Selecting among crystals that contain zinc by maximum zone-centre phonon frequency without LO shift

Among 10 crystals that contain zinc, the search looks for one with a maximum zone-centre phonon frequency without LO shift of 266.6 cm⁻¹, within 6.0 cm⁻¹. Each candidate is calculated separately with Stillinger-Weber in LAMMPS.

Earlier calculations provide the bulk modulus for the candidates as follows.

```
candidate    structure  bulk modulus (GPa)
Zn3CdSeS3         Amm2                80.4
ZnHg3Se4          P3m1                55.4
Zn5Te3Se2        I-4m2                70.2
Zn7Te2Se2S3       Imm2                83.9
ZnCd3Se4            Cm                57.4
ZnCdTe2         Pmc2_1                47.4
Zn8Se3S5          P3m1                84.8
Zn5Hg2TeS6         R3m                96.0
Zn6Te3Se2S          Pm                79.5
Zn3Cd3Te4S2         Pm                59.7
```

Among crystals that contain zinc, a higher bulk modulus mostly goes with a higher maximum zone-centre phonon frequency without LO shift, according to earlier results. This guides the choice of candidates.

1. The search starts with Zn7Te2Se2S3, which gives 449.3 cm⁻¹.
2. Too high. The next candidate, ZnCdTe2, has a lower bulk modulus of 47.4 GPa and gives 264.9 cm⁻¹.

ZnCdTe2 meets the target of 266.6 cm⁻¹ with 264.9 cm⁻¹, after two runs.